Calculations with SevenNet-l3i5+D3(BJ), run in SevenNet, are used here to find which of 11 crystals of space group R-3 has a shear modulus of 75.2 GPa, within a tolerance of 2.0 GPa, testing one candidate at a time. The table below gives the mean nearest-neighbour distance for each candidate, taken from earlier calculations.

```
candidate	mean nearest-neighbour distance (Å)
Ba2Hf7S16	2.5739
Li2TaNbO6	1.9948
ScIn3O6	2.1145
LaTaPb2O6	2.1634
Ba2Zr2Ti3O12	2.0133
La2ScAlO6	2.0338
SiSbTe3	2.5991
LuAl3O6	1.9071
ScInO3	2.0845
Ba2Hf7Se16	2.7062
Na2NbSbO6	2.0604
```

The choice of candidates is guided by what earlier results show for crystals of space group R-3: a larger mean nearest-neighbour distance usually comes with a lower shear modulus.

We start with Na2NbSbO6. Its shear modulus is 59.8 GPa.

The last result lies below the target, which calls for a smaller mean nearest-neighbour distance. The candidate LuAl3O6, at 1.9071 Å, yields 96.8 GPa.

Following a straight line through the latest pair of results gives a mean nearest-neighbour distance of about 1.9966 Å. At 1.9948 Å, Li2TaNbO6 is the closest candidate left, and it gives 82.4 GPa.

Joining the last two results with a straight line points to a mean nearest-neighbour distance near 2.0387 Å. The closest remaining candidate is La2ScAlO6, at 2.0338 Å, which yields 74.8 GPa.

The target of 75.2 GPa has now been reached closely enough, and this crystal ends the search after four runs.